I tried to determine the strain along [001] under uniaxial stress at which MgZnO2 (Pmn2_1) reaches a volume per atom of 11.847 Å³, allowing a deviation of 0.005 Å³. All runs were done with PBEsol in SIESTA 5.4.2. My calculations are limited to the settings -2.4, -1.6, -0.8 and 0 %.

I began with a run at 0 %, which gave 11.939 Å³. The value so far was too high. Since stretching a crystal usually gives it more volume, I moved to -0.8 %, which gave 11.905 Å³. Using the last two runs for a linear estimate, I expected the target at roughly -2.16 %. At -2.4 %, the closest setting I had, the result was 11.844 Å³. Since this lies within the tolerance, I took it as the final result and stopped.